A prescribed density for CuAu2 (P-3m1) and the biaxial strain in the (0001) plane required to reach it

Calculations with PBE, performed with VASP, are used to establish at which biaxial strain in the (0001) plane the density of CuAu2 (P-3m1) comes to 15.49 g/cm³ within 0.02 g/cm³. The settings open to calculation are restricted to -0.75, 0, +0.75 and +1.5 %.

The first run, at 0 %, gives 15.61 g/cm³. The value obtained so far is too high. Since stretching a crystal usually lowers its density, the next run is made at +0.75 %, which gives 15.50 g/cm³. With this result the target of 15.49 g/cm³ is reached within the tolerance, and the search is ended.